Finding the share of Ga replaced by In that gives AlGa3O6 (Cm) its target lattice parameter b

At which share of Ga replaced by In does the lattice parameter b of AlGa3O6 (Cm) hit 3.26 Å, within 0.01 Å? We find out by running PBE calculations in VASP 6.6.1. The choice is restricted to the settings we can actually run, which are 0, 33.3, 66.7 and 100 %.

The first run, at 33.3 %, gives 3.13 Å. Too low so far. One run is not enough to know which way to go, so a second one at 100 % follows, giving 3.25 Å. Close enough to the target of 3.26 Å, so we are done after two runs.